This search looked for a crystal among 10 crystals that contain indium whose minimum direct gap came to 1.439 eV within 0.200 eV, calculating each candidate in turn with PBE0 in the unnamed plane-wave code. Before these calculations, all structures had been relaxed using PBEsol.

Each candidate was listed with its mean atomic mass, which was known beforehand.

```
candidate   structure  mean atomic mass (u)
AlGaIn4P6        P3m1                 61.82
ScInN2             Cm                 46.95
AlGaIn4Sb6       P3m1                107.21
Sc2AlInN4        R-3m                 35.97
MgGaInO4          R3m                 38.98
Cs2InTlF6       Fm-3m                 69.90
Cs2RbInF6       Fm-3m                 58.01
GaInAs2          P3m1                 83.60
Ga2InAs3         P3m1                 79.84
AlIn4Sb2P3        R3m                 82.27
```

The choice of candidates followed earlier results for crystals that contain indium, in which a higher mean atomic mass mostly came with a smaller minimum direct gap.

The first candidate, GaInAs2, gave a minimum direct gap of 1.139 eV. This was too low, so a crystal with a lower mean atomic mass came next: AlIn4Sb2P3, with 82.27 u. It gave 0.674 eV. Contrary to the rule of thumb, AlIn4Sb2P3 gave a result further from the target. The mean atomic mass evidently did not decide everything, and the search continued. A result that low called for a lower mean atomic mass. The next candidate, Ga2InAs3, with a mean atomic mass of 79.84 u, gave 1.313 eV. This was the crystal that had been looked for, and the search ended.